We look for the thickness of a film with (10-10) faces at which TaSiC2 (P6_3mc) has a surface energy of 1.46 J/m², within 0.01 J/m². The runs use MACE-MPA-0 in MACE. The calculations are restricted to the settings 5.6, 8.4, 11.1 and 13.9 Å.

Starting at 13.9 Å gives 1.39 J/m². The first run used a setting at one end of the range, and its value was too low. Only settings on one side remain, so the next run uses 8.4 Å. It gives 1.46 J/m². The tolerance is met, so no further run is needed.